## Biaxial strain in the (010) plane as a means to set the mean nearest-neighbour distance of Ga6As5P (Cm)

The target is a mean nearest-neighbour distance of 2.4457 Å ± 0.0020 Å for Ga6As5P (Cm). The required biaxial strain in the (010) plane is found from PET-OMat-S runs in UPET. Calculations are available only at -3, -2, -1 and 0 %.

At -1 %, the result is 2.4334 Å. The result so far is too low. Given that stretching a crystal usually moves its atoms apart, 0 % is run next and yields 2.4470 Å. The result lies within tolerance, so the search stops after two runs.